**Search over share of Zn replaced by Cu for a given lattice parameter a of Zn4SiSn3P8 (C2)**

The aim is to find the share of Zn replaced by Cu at which the lattice parameter a of Zn4SiSn3P8 (C2) reaches 7.75 Å, within 0.02 Å. This is determined from PET-MAD-S 1.6 calculations in UPET 0.3.1. No runs can be made at settings other than 0, 25, 50, 75 and 100 %.

At 50 %, the first calculation gives 7.81 Å. The result lies above the target. With only one run the trend is unknown, so 100 % is tried next and gives 7.70 Å. A linear estimate based on the last two runs gives roughly 77 %. The next run uses 75 %, nearest to that, and yields 7.71 Å. No setting meets the target. 50 % and 75 % are neighbouring settings whose results bracket 7.75 Å, but neither lies within the tolerance. The closer one is 75 %, with 7.71 Å. A straight line between the two results reaches 7.75 Å at about 65 %.